We have 17 crystals that contain germanium and want the one whose maximum zone-centre phonon frequency without LO shift is 698.2 cm⁻¹, within 20.0 cm⁻¹. Each candidate gets its own rVV10 calculation in the unnamed code, one after another. The earlier calculations give us the mean nearest-neighbour distance of every candidate, as the table shows:

```
candidate     structure  mean nearest-neighbour distance (Å)
GeS2               Ibam                               2.2679
ZnGe2SnO5          P3m1                               2.0532
CdGeSe3             R3m                               2.7429
Sc2Ge2Se5         P-3m1                               2.7559
GeSnS4            P-3m1                               2.5468
ScGe2SbS5          P3m1                               2.6571
ZnSiGe2O5          P3m1                               1.9407
SiGeO4           I4_1/a                               1.6844
GePbTeC             R3m                               2.2499
Sc2GeSb2Te7        P3m1                               2.9691
GeSnBi4S8          C2/m                               2.7804
GeSnSe2          Pmc2_1                               2.6632
GaGe2SbTe5         P3m1                               2.9650
Sc2GeTe2Se2         R3m                               2.7754
GeBi2Sb2Se7        P3m1                               2.8956
Ni3Ge        Cu3Au type                               2.5454
HfZnGe2O5          P3m1                               2.0463
```

Earlier results for crystals that contain germanium show that a larger mean nearest-neighbour distance mostly goes with a lower maximum zone-centre phonon frequency without LO shift, and we use that to pick the next candidate.

Beginning with SiGeO4, we get a maximum zone-centre phonon frequency without LO shift of 832.6 cm⁻¹.

The result is too high, so a crystal with a larger mean nearest-neighbour distance comes next: ZnSiGe2O5, with a mean nearest-neighbour distance of 1.9407 Å. It gives 685.2 cm⁻¹.

So the search stops here, since this crystal is the one we were after, found after two runs.